Tuning the lattice parameter a of ZnCd3Te3Se (R3m) by pressure

At what pressure does the lattice parameter a of ZnCd3Te3Se (R3m) come to 4.3921 Å, within 0.0020 Å? Calculations with LDA in SIESTA 5.4.2 will settle this. It is worth stating the constraint explicitly: the only settings available for runs are 0, 0.5, 1 and 1.5 GPa.

Starting at 0 GPa, we find 4.4075 Å. The value so far is too high. Since pressure usually shortens the lattice parameters, the next setting should lie on the side this indicates, and so we take 1 GPa, which gives 4.3800 Å. A linear estimate from the last two runs puts the target at roughly 0.56 GPa. The nearest setting is 0.5 GPa, which gives 4.3934 Å. The result is close enough to the target of 4.3921 Å, and no further runs are needed.